Problem: find the share of Co replaced by Pd for which the Debye temperature of TiV3Co4Si4 (Pm) equals 397 K within a tolerance of 3 K. Calculations use SevenNet-l3i5 in SevenNet 0.13.0. Consider only 25, 50, 75 and 100 %, since runs at any other setting are not possible here.

We begin at 25 % and obtain 445 K. The first value is too high, and it was obtained at an end of the range. Only one direction is left. Setting 50 % gives 430 K.

The last step went the right way but not far enough. The next run is at 100 %, further on, and gives 379 K. From the last two runs, a linear estimate gives 82 %. The run at the nearest setting, 75 %, yields 399 K. This lies within the tolerance, and the search ends.